Among 11 sheets that contain zirconium, one is sought whose ionisation energy equals 7.5 eV to within 0.1 eV. Candidates are calculated one by one with HSE06@PBE in GPAW 26.7.0. Prior to the calculations, each structure was relaxed using r2SCAN+D3(BJ).

Values of the band gap from earlier calculations are given below for all candidates.

| candidate | form | band gap (eV) |
|---|---|---|
| ZrHf3Se3S5 | single layer | 1.6 |
| Zr2HfSe6 | 2 layers | 1.3 |
| ZrS3 | 2 layers | 2.2 |
| ZrHf2Se6 | single layer | 1.4 |
| ZrHf2Te2S4 | 2 layers | 1.3 |
| ZrBrN | 3 layers | 3.1 |
| ZrHfSe3S | single layer | 1.4 |
| ZrHfSn2S8 | single layer | 2.3 |
| ZrHf2Se5S | single layer | 1.5 |
| ZrPbBr6 | 3 layers | 3.9 |
| ZrS2 | 3 layers | 2.1 |

Previous results for sheets that contain zirconium relate the two properties. Those with a larger band gap mostly have a higher ionisation energy, and this directs the choice.

ZrS3 is calculated first and gives an ionisation energy of 6.5 eV. Since the value is too low, the search moves to a larger band gap. ZrPbBr6, with 3.9 eV, gives 7.5 eV. This crystal fulfils the condition. The search ends after two runs.